Target: an effective hole mass of 3.77 mₑ (within 0.06 mₑ) for HfTi3O8 (Cmmm). The strain along [100] under uniaxial stress is varied and each setting is calculated with PBE in VASP. Calculations are available only at -1, 0, +1 and +2 %.

At 0 %, the starting point, the result is 2.73 mₑ. Below target, direction unknown: a run at +2 % gives 3.73 mₑ. This satisfies the tolerance. No more settings are tried.